One candidate at a time, PBE calculations in VASP 6.6.1 give the volume per atom of 11 crystals of space group C2/m that contain germanium, until one reaches 15.6 Å³ within 0.7 Å³.

Each candidate's mean atomic mass is already available, as listed below.

<table>
<tr><th>candidate</th><th>mean atomic mass (u)</th></tr>
<tr><td>Sc2Ge2O7</td><td>32</td></tr>
<tr><td>Mg6ZnGeSe8</td><td>57</td></tr>
<tr><td>In4GeO8</td><td>51</td></tr>
<tr><td>Er4InCo2Ge4</td><td>108</td></tr>
<tr><td>Ho4InNi2Ge4</td><td>107</td></tr>
<tr><td>SiGeSn2</td><td>85</td></tr>
<tr><td>HfGe3O8</td><td>44</td></tr>
<tr><td>GePbI4</td><td>131</td></tr>
<tr><td>Ta4Ge3</td><td>135</td></tr>
<tr><td>GeBiSbTe4</td><td>131</td></tr>
<tr><td>TaW3Si6Ge2</td><td>87</td></tr>
</table>

Earlier results for crystals of space group C2/m that contain germanium show that those with a higher mean atomic mass mostly have a larger volume per atom, which guides the choice.

First, Sc2Ge2O7 is calculated: 12.9 Å³. The result is too low. Next is In4GeO8, whose mean atomic mass is higher (51 u), giving 14.1 Å³. A straight line through the last two results puts the target at a mean atomic mass of about 75 u. Of those left, SiGeSn2 comes nearest (85 u) and gives 28.6 Å³. A straight line through the last two points meets the target at a mean atomic mass of about 55 u, so Mg6ZnGeSe8 (57 u) is next. It gives 21.0 Å³. Search outcome: none found. The rule guiding the search, together with the values obtained so far, points to a mean atomic mass from 51 u to 57 u. None of the remaining candidates lies in this interval. The nearest value, 14.1 Å³, was obtained for In4GeO8.